# Finding the strain along [001] under uniaxial stress that gives Sr2TiNbO6 (P4/mmm) a target transverse strain

This search asks at which strain along [001] under uniaxial stress the transverse strain of Sr2TiNbO6 (P4/mmm) reaches 0.27 %, within 0.05 %. PET-MAD-S 1.6 calculations in UPET answer it. The data set contains runs at -2.4, -1.2, +1.2 and +2.4 % only.

The search begins at +1.2 %, which gives -0.25 %. The current value is too low, and a crystal that is stretched in one direction usually shrinks across it. The search therefore continues with -2.4 %, where it finds 0.52 %. The last two runs, joined by a straight line, point to about -1.2 %. The closest available setting, -1.2 %, gives 0.26 %. The result is close enough to the target, and no further run is needed.